The question addressed here is which pressure yields a Grüneisen parameter of 1.67 for CaF2 (fluorite), within 0.02. It is answered by PBE calculations in VASP 6.6.1. The set of settings for which runs are possible is limited to 0, 4, 8 and 16 GPa.

The search is started at 0 GPa, which yields 1.85. A value that was too high was obtained at the extreme setting used first, so that only one side of the range was left to be searched. The calculation with 4 GPa gave 1.67. This result meets the target within the tolerance. The search was accordingly concluded, two runs having been made in all.